Objective: one of 12 crystals that contain yttrium with a Debye temperature of 642.98 K, to within 20.00 K. Method: PET-OMat-S in UPET 0.3.1, one candidate per run.

Known values of mean atomic mass for all candidates are as follows.

```
candidate          mean atomic mass (u)
YNbC2 (R-3m)                      51.46
YZn (CsCl type)                   77.14
YIn2N3 (P-3m1)                    60.09
YScN2 (I4_1/amd)                  40.47
Y3Sc2AlN6 (P2/m)                  38.97
YFeNiSi2 (I-4m2)                  51.92
YCdPt (I4mm)                     132.13
Y3AlIn2N6 (P31m)                  50.62
YScIn2N4 (C2)                     52.44
YMgGe (P6_3/mmc)                  61.95
PrY (R-3m)                       114.91
Na3SrYSe4 (P-43m)                 62.38
```

The selection is guided by earlier results for crystals that contain yttrium: in these, the Debye temperature mostly falls as the mean atomic mass rises.

Initial candidate: YFeNiSi2, with 531.50 K. The last value lies below the target. Moving to a lower mean atomic mass, Y3Sc2AlN6 (38.97 u) is calculated, and 647.24 K is obtained. This crystal meets the criterion. The search ends after two runs.